# Ta2O5 (C2/c): finding the biaxial strain in the (001) plane that gives the wanted minimum direct gap

The task: find the biaxial strain in the (001) plane at which Ta2O5 (C2/c) has a minimum direct gap of 3.280 eV, within 0.008 eV. We use PBEsol in Quantum ESPRESSO for each run. Pick from 0, +0.5, +1 and +1.5 %. Those are the only settings we can run.

Our first setting is 0 %. It gives 3.346 eV. The first run sat at one end of the settings, and the value was too high. There is nowhere to go but the other way. So the next run uses +1 %, which gives 3.261 eV.

The target lies between the results at 0 % and +1 %. So the next run is at +0.5 %, between the two. It gives 3.303 eV. The target of 3.280 eV is bracketed by +0.5 % and +1 %, which are neighbouring settings. Both results still fall outside the tolerance. We report +1 % as the closest, with 3.261 eV. If we draw a straight line between the two results, the target sits at about +0.77 %.